**On the strain along [010] under uniaxial stress required for a chosen density in ReMoSeS3 (Pmm2)**

For ReMoSeS3 (Pmm2), the density is to be brought to 6.909 g/cm³, within 0.009 g/cm³, by varying the strain along [010] under uniaxial stress. Calculations with rev-vdW-DF2 in VASP 6.6.1 supply the values. Calculations are available only at -1.6, -0.8, 0, +0.8 and +1.6 %.

The search begins at +1.6 %, which gives 6.861 g/cm³.
So far the result is too low. It is known that stretching a crystal usually lowers its density. The search therefore moves to +0.8 %, which gives 6.907 g/cm³.
This is within the tolerance, and the search ends.